At which biaxial strain in the (001) plane does the density of BaSrHfTiO6 (F-43m) reach 7.089 g/cm³, within 0.010 g/cm³? Calculations with PET-MAD-S 1.6 in UPET 0.3.1 answer this. Only the settings -2.4, -1.6, -0.8 and 0 % are available for runs.

The first run, at 0 %, gives 6.853 g/cm³. The current value is too low. Since stretching a crystal usually lowers its density, the next run uses -0.8 %, which gives 6.932 g/cm³. From a straight line through the last two results, the target lies near -2.39 %. At -2.4 %, the closest available setting, the result is 7.092 g/cm³. With this result inside the tolerance, the search for 7.089 g/cm³ is complete.